Using CP2K at the PBE+D3(BJ) level, we searched for the biaxial strain in the (001) plane giving Ga2O3 (C2/m) a minimum direct gap of 1.28 eV, within 0.04 eV. We can carry out calculations at 0, +1.5, +3 and +4.5 %, and at no other settings.

At 0 % the result is 1.99 eV.

Starting from an extreme setting gave a value above the target. That leaves only the settings on one side, and +1.5 % comes next, at 1.78 eV.

Linearly, the target should lie near +5.1 %. The closest setting available is +4.5 %, and it gives 1.27 eV.

This is close enough to 1.28 eV, and the search ends after three runs.